Which of the 15 crystals that contain titanium reaches a minimum direct gap of 3.51 eV, within 0.10 eV? We answer this by calculating candidates one at a time with revPBE in Quantum ESPRESSO. The crystal structures were relaxed beforehand with PBE, a different method from the one used for these values. The mean atomic mass is already known for each candidate and is listed in the table below.

```
candidate   structure  mean atomic mass (u)
TiSnPb2O6        P4mm                  67.7
Ba2TiSnO6       Fm-3m                  53.7
Ba2HfTiO6        Pmm2                  59.7
TiO2           P3_121                  26.6
Ti2Pt2SeS7         Cm                  65.8
Sr2HfTiO6        Amm2                  49.8
SrTiO3           Imma                  36.7
Ba2HfTiO6      P4/mmm                  59.7
MgTi2O5          Cmcm                  25.0
HfTiPb2O6        P4mm                  73.7
TiSnPb2O6      P4/mmm                  67.7
Sr2TiPbO6      P4/mmm                  52.6
ZrTi3O8         P-4m2                  30.2
HfTiPb2O6      P4/mmm                  73.7
TiSiO4             C2                  23.3
```

Within crystals that contain titanium, earlier results link a higher mean atomic mass to a smaller minimum direct gap in most cases. This relation shapes the choice of candidates.

Our first calculation was for Ba2HfTiO6 (Pmm2). Its minimum direct gap is 2.81 eV. This falls short of the target. A candidate with a lower mean atomic mass is needed, and Sr2TiPbO6, with a mean atomic mass of 52.6 u, gives 0.81 eV. Here the rule of thumb fails. Sr2TiPbO6 moves away from the target, so more than the mean atomic mass matters. Since the value is too low, we picked TiSiO4, which has a lower mean atomic mass of 23.3 u. The result is 3.88 eV. From a linear estimate through the last two points, the target corresponds to a mean atomic mass near 26.8 u. The closest candidate left is TiO2, at 26.6 u, which yields 3.45 eV. That matches the target of 3.51 eV within the tolerance, and the search ends after four runs.